Which share of N replaced by P gives YN (rock salt) a Debye temperature of 461 K, within 9 K? Runs with PBE in VASP 6.6.1 settle it. Runs can be done only at 0, 25, 50, 75 and 100 %.

A first calculation at 50 % yields 493 K. Since one run cannot tell which way lowers the value, the next run is at 0 %, giving 612 K. A straight line through the last two results points to roughly 63 %. We take 75 %, the nearest setting available, and get 455 K. The result is close enough to 461 K, and the search ends here.